Here 10 crystals of three elements are searched for a Young's modulus of 177.27 GPa, within 7.00 GPa, with one candidate at a time calculated by PBE in VASP.

For each candidate, earlier calculations give the mean nearest-neighbour distance shown in the table.

```
candidate          mean nearest-neighbour distance (Å)
Al2CoCu (P4/mmm)                                 2.505
Na3LiBr4 (P-43m)                                 2.691
In2AsP (P3m1)                                    2.610
LiNi3H4 (Pm-3m)                                  1.854
CsTlCl2 (P-3m1)                                  3.358
HfGeN2 (R-3m)                                    2.284
CuAuSn2 (P-3m1)                                  2.719
Hf2SN2 (P6_3/mmc)                                2.256
NaCuF2 (P4/mmm)                                  2.275
Li2AgAs (Cmcm)                                   2.619
```

Among crystals of three elements, a larger mean nearest-neighbour distance has mostly gone with a lower Young's modulus in earlier results, and this guides the search.

1. For CuAuSn2, the first candidate, the result is 71.37 GPa.
2. Next, because the value is too low, comes Hf2SN2, whose mean nearest-neighbour distance of 2.256 Å is smaller. Its result is 192.68 GPa.
3. Linear estimation from the last two results suggests a mean nearest-neighbour distance of about 2.315 Å. Nearest among those left is HfGeN2, with 2.284 Å, which gives 245.08 GPa.
4. For HfGeN2, the result moved away from the target, against the rule of thumb, so the mean nearest-neighbour distance is evidently not all that counts. The search goes on. With the result above the target, In2AsP is chosen for its larger mean nearest-neighbour distance of 2.610 Å. It gives 69.47 GPa.
5. A straight line through the last two results puts the target at a mean nearest-neighbour distance of about 2.410 Å. Of those left, Al2CoCu comes nearest (2.505 Å), and it gives 178.44 GPa.

The crystal thus meets the target within the tolerance, and the search ended.